Which of the single layers has the ionisation energy we want?

We search 11 single layers for one with an ionisation energy of 5.58 eV, allowing 0.09 eV either way. Each candidate is calculated on its own, with PBEsol+D3 in GPAW. The crystal structures themselves come from an earlier relaxation with PBEsol, a separate method.

Each candidate's band gap is known from earlier calculations, as shown in this table:

```
candidate  band gap (eV)
As2S3                1.9
CaMg2Cl6             5.5
CaMg2I6              3.8
As2O3                4.1
Al4Te2SeS            1.6
As2Se3               1.4
InSbTe2Se            0.6
As2Te3               0.8
CaMg2Br6             4.7
PbP                  0.7
SiP                  1.8
```

We can use a trend seen in earlier results for single layers. Those with a larger band gap mostly have a higher ionisation energy, which tells us where to look.

1. We start with As2S3. Its ionisation energy comes out as 5.78 eV.
2. That is too high, so next we try a crystal with a smaller band gap: As2Se3, whose band gap is 1.4 eV. It gives 5.20 eV.
3. A linear estimate based on the last two results points to a band gap of about 1.7 eV. We pick Al4Te2SeS, whose band gap of 1.6 eV is nearest among the remaining crystals, and get 5.63 eV.

That is the crystal we wanted. The search ends here.